YCu (CsCl type): finding the share of Y replaced by Sc that gives the wanted density of states near the Fermi level

The question here is which share of Y replaced by Sc gives YCu (CsCl type) a density of states near the Fermi level of 0.788 states/eV per atom, within 0.005 states/eV per atom. I calculated it with PBEsol in the unnamed plane-wave code. Runs are possible at 0, 25, 50, 75 and 100 % and at no other settings.

I started at 0 %, which gives 0.704 states/eV per atom. The next run uses 50 % and gives 0.760 states/eV per atom. I chose it because the first run, made at the extreme setting, gave a result that was too low, so only settings on one side were left.

From a linear estimate over the last two runs, the target should be near 75 %. The nearest setting I can use is 75 %: 0.775 states/eV per atom. A straight line through the last two runs reaches the target at about 97 %. The nearest setting available is 100 %, which gives 0.799 states/eV per atom. Result of the search: no setting fits. 0.788 states/eV per atom falls between the results for the neighbouring settings 75 % and 100 %, outside the tolerance of both. Closest is 100 % (0.799 states/eV per atom). A straight line through the two results crosses the target at about 89 %.